The aim is to find, among 9 crystals that contain palladium, one with a volume per atom of 11.13 Å³, to within 0.30 Å³. The volume per atom is calculated with PBEsol in VASP, one candidate at a time. Each candidate's mean atomic mass is known in advance:

```
candidate,structure,mean atomic mass (u)
LiMnPd2,Heusler,68.7
MnFeNi3Pd3,P2/m,75.8
CoNiPd2,P-6m2,82.6
FeNiPd,Imm2,73.7
CuAgPdSn,F-43m,99.1
VPdGe,P4/nmm,76.7
Co3Ni3Pd,R3,65.6
Cd3Pd3Bi2,Pm,134.3
PdPt3Se8,R-3,110.3
```

Earlier results suggest that, within crystals that contain palladium, the volume per atom is mostly larger where the mean atomic mass is higher. This informs the next choice.

1. Starting with MnFeNi3Pd3, the calculated volume per atom is 12.51 Å³.
2. Too high, so the search moves to a lower mean atomic mass and takes LiMnPd2, with 68.7 u. The result is 13.60 Å³.
3. LiMnPd2 runs against the expected trend and moves away from the target. Other factors besides the mean atomic mass play a part. The search continues. As the value is above the target, Co3Ni3Pd is chosen next for its lower mean atomic mass of 65.6 u. It yields 11.05 Å³.

The result is close enough to the target, and the search among crystals stops here.